For TlPbI3 (Cmcm), the biaxial strain in the (001) plane is sought that gives a density of 6.138 g/cm³, with a tolerance of 0.010 g/cm³. All runs use r2SCAN in VASP. The available settings are limited to 0, +1.2, +2.4 and +3.6 %, and each run uses one of these.

An initial run at 0 % returns 6.227 g/cm³.

The current result is too high. It is known that stretching a crystal usually lowers its density, so the search moves to +1.2 %, where the value is 6.137 g/cm³.

This meets the target of 6.138 g/cm³ within the tolerance, and the search stops here.